For TeO3 (R-3c), the biaxial strain in the (10-10) plane is sought at which the band gap equals 1.177 eV, within 0.020 eV. Calculations with PBEsol, carried out in the unnamed code, provide the answer. Calculations can be performed only at the following settings: -1.6, -0.8, 0, +0.8 and +1.6 %.

At +0.8 %, the starting point, the result is 1.277 eV.

The result lies above the target. To establish which way to move, a second run is made at +1.6 %, yielding 1.186 eV. This result agrees with the target of 1.177 eV within the tolerance, and the search ends after two runs.